# Matching a target elastic constant C12 among crystals of the CsCl type that contain palladium

The question was which of 8 crystals of the CsCl type that contain palladium had an elastic constant C12 of 111 GPa, within 4 GPa. The elastic constant C12 was calculated for one candidate at a time with PBE in VASP 6.6.1.

The following table lists the formation energy of every candidate, as obtained in earlier calculations.

\begin{tabular}{lr}
\hline
candidate & formation energy (eV/atom) \\
\hline
CaPd & -0.66 \\
CdPd & -0.38 \\
AlPd & -0.86 \\
InPd & -0.48 \\
TiPd & -0.46 \\
CuPd & -0.12 \\
LiPd & -0.42 \\
FePd & 0.06 \\
\hline
\end{tabular}

Among crystals of the CsCl type that contain palladium, a higher formation energy had mostly gone with a higher elastic constant C12 in earlier results. The choice was guided by this.

InPd was calculated first. Its elastic constant C12 was 104 GPa. Too low. The search moved to a higher formation energy and chose LiPd, at -0.42 eV/atom, which gave 63 GPa. Contrary to the rule of thumb, LiPd gave a value further from the target. The formation energy alone did not decide the outcome. A candidate with a higher formation energy was needed because the result was too low. CuPd, with -0.12 eV/atom, gave 144 GPa. A candidate with a lower formation energy was needed because the result was too high. CdPd, with -0.38 eV/atom, gave 113 GPa. This was the crystal sought, and the search ended after four runs.